# Workflow record: mean nearest-neighbour distance of Nb4VN5 (I4/mmm) controlled by biaxial strain in the (100) plane

The question was which biaxial strain in the (100) plane gave Nb4VN5 (I4/mmm) a mean nearest-neighbour distance of 2.1528 Å, within 0.0009 Å. It was answered with calculations using MACE-MPA-0 in MACE. Only the settings 0, +1, +2 and +3 % were available for the runs.

The first run, at 0 %, gave 2.1395 Å. The run left the value too low. As stretching a crystal usually moves its atoms apart, the setting was moved to +2 %, and the result was 2.1522 Å. The tolerance was met at this point, and the search ended.